Calculations with LDA in SIESTA are used to search 10 crystals of space group I-42m that contain oxygen. The target is a band gap of 4.280 eV, with a tolerance of 0.200 eV. One candidate is calculated at a time. The structures used here come from an earlier relaxation with PBEsol.

The mean atomic mass requires no new calculation. The table shows it for every candidate.

| candidate | mean atomic mass (u) |
|---|---|
| CaLi2SiO4 | 18.3 |
| GeSn3O8 | 46.4 |
| SrCaZr2O6 | 40.6 |
| SrCaPb2O6 | 63.8 |
| Zr3HfO8 | 48.3 |
| CaLi2GeO4 | 23.8 |
| CaLi2PbO4 | 40.6 |
| SrCaRu2O6 | 42.6 |
| SrCaTi2O6 | 31.9 |
| SrCaTa2O6 | 58.6 |

Earlier results for crystals of space group I-42m that contain oxygen show a pattern. Those with a higher mean atomic mass mostly have a smaller band gap. This guides the choice of candidates.

The search starts with Zr3HfO8, which gives 4.002 eV.

This is too low. The next candidate should have a lower mean atomic mass. We take GeSn3O8, with a mean atomic mass of 46.4 u. It gives 0.834 eV.

This result for GeSn3O8 runs against the rule of thumb. Other factors besides the mean atomic mass play a part. The search proceeds. For CaLi2GeO4, chosen for its lower mean atomic mass of 23.8 u after a result that was too low, the calculation gives 4.203 eV.

This crystal meets the requirement, and the search ends.